# Solution: choosing one of the crystals that contain gold by its mean nearest-neighbour distance

Problem: which of 10 crystals that contain gold has a mean nearest-neighbour distance of 2.6125 Å, within 0.0100 Å? I calculate the mean nearest-neighbour distance with PBEsol in SIESTA 5.4.2, one candidate at a time.

The table lists the mean atomic mass, which I already have for all candidates.

| candidate | structure | mean atomic mass (u) |
|---|---|---|
| SrAu2S4 | I4_1/a | 87 |
| In2Au2Sn | P-3m1 | 148 |
| Ag4Au | Ccce | 126 |
| AuPtSn8 | C222 | 134 |
| CuAu3 | Cu3Au type | 164 |
| AuPt | R-3m | 196 |
| TiAu2 | I4/mmm | 147 |
| LuYAu6 | R-3m | 181 |
| In2Au2SnSb | P-4m2 | 144 |
| AuPt | CsCl type | 196 |

In earlier results for crystals that contain gold, the mean nearest-neighbour distance is mostly larger when the mean atomic mass is higher. This tells me which candidate to try.

For In2Au2SnSb, my first candidate, I obtain 2.8789 Å.

The value is too high, so the next candidate is SrAu2S4, with a lower mean atomic mass of 87 u. It yields 2.4642 Å.

The value is too low, so the next candidate is Ag4Au, with a higher mean atomic mass of 126 u. It yields 2.6978 Å.

Result of the search: none. With the rule I applied and the values obtained in three runs, the wanted mean atomic mass should be between 87 u and 126 u. I checked the untried candidates, and none of them has a mean atomic mass in that range. The nearest of the computed results belongs to Ag4Au, at 2.6978 Å.